We seek the share of Na replaced by K that brings the mean nearest-neighbour distance of Na2S (antifluorite) to 2.77 Å, within 0.02 Å, using LDA calculations in CP2K. Given: calculations can be carried out at 0, 37.5, 62.5, 87.5 and 100 % and at no intermediate or further setting.

The first run is at 100 % and gives 3.12 Å. Since the first run already sat at an end of the range and came out too high, every remaining candidate lies on one side of it. Next: 62.5 %. Result: 2.99 Å. The step helped but fell short. Going further, to 37.5 %, gives 2.88 Å. The last two runs, joined by a straight line, put the target near 13 %. Run at 0 %, the closest available: 2.77 Å. This is close enough to the target, and the search ends here after four runs.